Which of 11 crystals of three elements has a Debye temperature of 350.3 K within 20.0 K? Candidates are calculated one at a time with PET-OMAD-S in UPET 0.3.1.

Mean nearest-neighbour distance for each candidate, from earlier calculations:

| candidate | mean nearest-neighbour distance (Å) |
|---|---|
| Al4As3P (Amm2) | 2.4158 |
| B5Sb2P3 (R3m) | 2.0020 |
| Al3InN4 (I4/mmm) | 2.0454 |
| YTaB4 (Pmmm) | 2.0260 |
| Sn2SbI (P-6m2) | 3.1374 |
| ZnCdTe2 (R3m) | 2.6803 |
| In4As3P (I-42m) | 2.5865 |
| Al3Sb2As (I-4m2) | 2.5763 |
| TaNbC2 (P4/nmm) | 2.2023 |
| In2SbAs (R3m) | 2.6869 |
| ZrTaN2 (P-3m1) | 2.2310 |

Guide for crystals of three elements: a larger mean nearest-neighbour distance mostly means a lower Debye temperature, according to earlier results. Candidate 1: TaNbC2. Result: 540.2 K. To bring the value down, a crystal with a larger mean nearest-neighbour distance is taken: Al4As3P, at 2.4158 Å. Its result is 390.4 K. From a straight line through the two latest results, the target corresponds to a mean nearest-neighbour distance of about 2.4730 Å. The next candidate is Al3Sb2As, at 2.5763 Å, with a result of 298.5 K. Search closed without a match. The results so far and the search rule place the wanted crystal at a mean nearest-neighbour distance between 2.4158 Å and 2.5763 Å. None of the untried candidates falls in that interval. Closest result: Al4As3P, at 390.4 K.